**Setting the pressure for a target band gap in P3N5 (Imm2)**

We look for the pressure that gives P3N5 (Imm2) a band gap of 3.947 eV, within 0.002 eV, using TASK calculations in GPAW 26.7.0. The atomic positions and cell shapes were taken from r2SCAN relaxations done beforehand. The available runs cover 0, 4, 8 and 16 GPa and nothing in between.

The first run, at 0 GPa, gives 3.844 eV.

The search began at one boundary of the settings, where the value proved too low. Moving to the only side left, it tries 4 GPa and finds 3.908 eV.

A linear estimate from the last two results points to about 6.4 GPa. We run the nearest available setting, 8 GPa, and get 3.943 eV.

The last step was in the right direction but too small. Pushing on to 16 GPa gives 3.947 eV.

The value meets the target of 3.947 eV within the tolerance. The search is complete after four runs.

The following table collects each run described so far, from first to last.

| pressure (GPa) | band gap (eV) |
|---|---|
| 0 | 3.844 |
| 4 | 3.908 |
| 8 | 3.943 |
| 16 | 3.947 |